# Matching a wanted substitution energy within gallium-doped crystals

The substitution energy should be 0.400 eV, within 0.040 eV. Candidates: 11 gallium-doped crystals, calculated in turn with PBEsol in the unnamed plane-wave code.

Known changes in volume per atom of the candidates, from earlier calculations:

| candidate | crystal structure | defect | change in volume (%) |
|---|---|---|---|
| InCuSiSe4 | I-4 | Ga-doped, cell of 35 atoms | -0.094 |
| Zn3CdSe4 | P-43m | Ga-doped, cell of 32 atoms | 0.199 |
| LaAlO3 | R-3c | Ga-doped, cell of 40 atoms | 1.067 |
| AlIn5AsP5 | P3m1 | Ga-doped, cell of 48 atoms | 0.009 |
| Al3Cu | C2/m | Ga-doped, cell of 36 atoms | 0.052 |
| CePd2Si2 | I4/mmm | Ga-doped, −1.6% biaxial strain in the (001) plane, cell of 25 atoms | 0.594 |
| Zr2InC | P6_3/mmc | Ga-doped, cell of 32 atoms | -0.824 |
| CaSb2 | Cmcm | Ga-doped, cell of 24 atoms | -0.233 |
| CdGeAs2 | I-42d | Ga-doped, cell of 32 atoms | -0.245 |
| ThCoSn | P-62m | Ga-doped, cell of 27 atoms | -1.161 |
| Nb5Si3 | P6_3/mcm | Ga-doped, cell of 32 atoms | 0.469 |

Among gallium-doped crystals, a larger change in volume per atom has mostly gone with a higher substitution energy in earlier results. The search uses this to pick candidates.

1. Starting with Ga-doped CePd2Si2: 0.684 eV.
2. The result is too high. Moving to a smaller change in volume per atom, Ga-doped Nb5Si3 at 0.469 % gives 0.911 eV.
3. Ga-doped Nb5Si3 does not follow the trend in change in volume per atom and moves away from the target. Proceeding with the remaining candidates. To bring the value down, Ga-doped Zn3CdSe4 is chosen for its smaller change in volume per atom (0.199 %). Result: 1.001 eV.
4. The result for Ga-doped Zn3CdSe4 moved away from the target, against the rule of thumb. Change in volume per atom is not all that counts. The search continues. To bring the value down, Ga-doped CaSb2 is chosen for its smaller change in volume per atom (-0.233 %). Result: 0.430 eV.

This crystal meets the target within the tolerance. The search stops here.